The question here is at which pressure the lattice parameter c of Al3NiRu (I4mm) reaches 13.836 Å, within 0.010 Å, and we answer it with PBE calculations in VASP. What we have to work with is a fixed set of settings, namely 0, 2.5, 5 and 7.5 GPa.

Our opening run at 0 GPa yields 14.050 Å. What we have so far is too high. Physics helps here: pressure usually shortens the lattice parameters. Following that, the next setting is 5 GPa, and it gives 13.905 Å. Drawing a straight line through the last two points puts the target near 7.4 GPa, so we go to 7.5 GPa, the closest available setting, and get 13.840 Å. This lands close enough to 13.836 Å, so we are done after three runs.